Ionisation energy as a selection criterion for films with (001) faces

This section describes a search among 8 films with (001) faces for an ionisation energy of 8.664 eV, with a tolerance of 0.100 eV. Calculations are performed with r2SCAN in VASP, one candidate at a time. Below, each candidate is listed with its band gap from earlier calculations.

```
candidate     crystal structure    film  band gap (eV)
BiS2(001)                  C2/m  13.2 Å          1.494
MgSiO3(001)                C2/c   7.4 Å          3.817
MgF2(001)                rutile   6.0 Å          7.179
HfO2(001)                rutile   8.0 Å          3.788
In2O3(001)                 C2/m   6.6 Å          1.429
Sc2AlN3(001)             I4/mmm   6.5 Å          1.172
CaTiO3(001)                Pnma   5.3 Å          3.404
KNaTe(001)                 Pnma   9.2 Å          2.351
```

Among films with (001) faces, earlier results show that the ionisation energy is mostly higher where the band gap is larger. The candidates are chosen with this in mind.

The calculation of KNaTe(001) is carried out first and gives 3.578 eV. This result is below the target, so a crystal with a larger band gap is taken next: MgF2(001), whose band gap is 7.179 eV. It gives 8.685 eV. This is within the tolerance around the target of 8.664 eV, so this crystal is the one sought. The search is ended after two runs.